At which pressure does the lattice parameter c of PtSi (Pnma) reach 6.03 Å, within 0.01 Å? We answer this with PBE calculations in SIESTA. The available settings are 0, 4, 8 and 12 GPa. Runs at any other setting are not possible.

The first run, at 8 GPa, gives 5.95 Å.

The last run gives a value that is too low. The next setting follows from the fact that pressure usually shortens the lattice parameters. It is 0 GPa, and it gives 6.03 Å.

The result lies within the tolerance of the target value. We stop.